# The band gap across crystals that contain lanthanum: finding a match

Which of 15 crystals that contain lanthanum has a band gap of 1.511 eV, give or take 0.100 eV? To answer this, we calculate the band gap of one candidate after another, using PBEsol in GPAW. The crystal structures used here had been relaxed beforehand with PBE. For each candidate we already know the mean atomic mass, as listed below.

\begin{tabular}{lrr}
\hline
candidate & structure & mean atomic mass (u) \\
\hline
LaLuCu2O4 & C2/m & 63.12 \\
LaYSi2O7 & C2 & 36.00 \\
LaLuSc2O6 & I-42m & 49.98 \\
CsLaNF & R3m & 76.21 \\
La2CrAlO6 & R-3 & 45.28 \\
LiLaPbP2 & Pmmm & 83.00 \\
KLaSn2O6 & Pmm2 & 51.14 \\
KLaTi2O6 & P4/mmm & 36.97 \\
LaYAl2O6 & P-3m1 & 37.78 \\
LaIn3 & Cu3Au type & 120.84 \\
La2YScO6 & P3m1 & 50.77 \\
LaTaPb2O6 & Amm2 & 83.03 \\
LaTaO4 & P-4m2 & 63.98 \\
Ba2LaTaO6 & Fm-3m & 69.05 \\
LaScNb2O8 & I-4 & 41.47 \\
\hline
\end{tabular}

For crystals that contain lanthanum, earlier results suggest that a higher mean atomic mass mostly goes with a smaller band gap. This trend helps us decide which candidate to try next. Our first choice is LaLuCu2O4. Its band gap is 2.368 eV. The result lies above the target. Following the rule of thumb, we pick a crystal whose mean atomic mass is higher, namely CsLaNF (76.21 u), and obtain 1.455 eV. This crystal is therefore the one we were looking for, and the search ends here.